The biaxial strain in the (111) plane at which the strain normal to the plane of ZnCu (CsCl type) equals -0.8 %, to within 0.1 %, is found by calculations in SIESTA with LDA. Runs can be carried out at -1.5, -0.75, +0.75 and +1.5 % and at no other setting.

The search begins at -0.75 %, where the value is 0.4 %.
The value so far is too high. Since a crystal that is stretched in a plane usually gets thinner across it, the next run uses +1.5 %. It gives -0.7 %.
The tolerance is met, so no further run is needed.